# Matching a target minimum direct gap in WMoS4 (P-6m2) by varying the biaxial strain in the (0001) plane

Which biaxial strain in the (0001) plane gives WMoS4 (P-6m2) a minimum direct gap of 1.899 eV, within 0.020 eV? To find out, we ran LDA calculations in SIESTA at several settings. We were able to run the calculations at -2, -1, 0, +1 and +2 %, and at no other settings.

Starting at 0 %, we obtain 1.643 eV.
The first value is too low. A run at -1 % is needed to establish the direction, and it gives 1.766 eV.
A straight line through the last two runs reaches the target at about -2.1 %. The nearest available setting is -2 %, which gives 1.896 eV.
Since this matches the target of 1.899 eV within the tolerance, no further runs are needed.